Which of 11 crystals of space group R3m has a maximum zone-centre phonon frequency without LO shift of 194.1 cm⁻¹, within 20.0 cm⁻¹? The maximum zone-centre phonon frequency without LO shift is calculated for one candidate at a time with PET-OMAD-S in UPET 0.3.1.

The table below lists the mean atomic masses of the candidates, which are already known.

```
candidate     mean atomic mass (u)
Al3InSb4                        85
Hg2AsI                         151
Mg4TeSeS2                       46
InSbSe3                         95
Zn3Cd3HgSe7                     92
MgHg4Te4Se                     142
Al5Ga2Sb2As5                    64
Sc3AlInN5                       35
CaTiPN                          33
NbVCO                           43
AlTlPN                          69
```

Among crystals of space group R3m, a higher mean atomic mass has in earlier results mostly gone together with a lower maximum zone-centre phonon frequency without LO shift. The search draws on this tendency.

A first calculation for CaTiPN gives a maximum zone-centre phonon frequency without LO shift of 483.7 cm⁻¹. Since the value is too high, the next candidate should have a higher mean atomic mass. For Al3InSb4 (85 u), the result is 322.7 cm⁻¹. This is too high, so a crystal with a higher mean atomic mass comes next. It is Zn3Cd3HgSe7, with a mean atomic mass of 92 u, and it gives 227.7 cm⁻¹. Too high a result points to a crystal with a higher mean atomic mass. The choice is InSbSe3, with 95 u. It yields 192.9 cm⁻¹. This lies within the tolerance. This crystal is the one that was sought.